Which of these 12 films that contain titanium comes to a density of states near the Fermi level of 0.572 states/eV per atom within 0.020 states/eV per atom? Candidates are taken one at a time, with PBE calculations in CP2K. The mean nearest-neighbour distance of each candidate is known from earlier calculations:

| candidate | crystal structure | film | mean nearest-neighbour distance (Å) |
|---|---|---|---|
| Ti2WSi3Ge3(100) | – | 8 Å, Ge at the surface | 2.5860 |
| TiNbNi2Si4(100) | – | 8 Å, Nb at the surface | 2.4024 |
| Ti2Ge2BiSb(100) | – | 7 Å, Bi at the surface | 2.7202 |
| Zr2TiNiSi4(100) | – | 8 Å, Ni at the surface | 2.4723 |
| TiGe2(001) | Fddd | 10.9 Å | 2.6462 |
| TiMoN2(10-10) | P-3m1 | 7.4 Å | 2.0865 |
| Ti2CN(110) | P4/mmm | 10.6 Å | 2.0772 |
| TiMo(010) | Cmmm | 4.7 Å | 2.6382 |
| TiVSi4(010) | Amm2 | 6.9 Å | 2.4539 |
| TiPdSi2(100) | Pmn2_1 | 3.9 Å | 2.4905 |
| TiIrSi2(100) | Pmn2_1 | 7.9 Å | 2.4513 |
| TiTa2C3(001) | Immm | 9.4 Å | 2.1548 |

Among films that contain titanium, a larger mean nearest-neighbour distance has mostly gone with a higher density of states near the Fermi level in earlier results. The search uses this as a guide.

We begin with TiGe2(001). Its density of states near the Fermi level is calculated as 0.770 states/eV per atom. Too high. Moving to a smaller mean nearest-neighbour distance, we try TiPdSi2(100) (2.4905 Å), which gives 0.824 states/eV per atom. TiPdSi2(100) does not follow the rule of thumb: its result is further from the target. Mean nearest-neighbour distance alone is not enough to guide the choice, and we go on. Since that is too high, TiNbNi2Si4(100) is run next for its smaller mean nearest-neighbour distance (2.4024 Å). It gives 0.525 states/eV per atom. A straight line through the last two results puts the target at a mean nearest-neighbour distance of about 2.4162 Å. Of those left, TiIrSi2(100) (2.4513 Å) is nearest, and it gives 0.576 states/eV per atom. TiIrSi2(100) meets the target with 0.576 states/eV per atom, after four runs in all.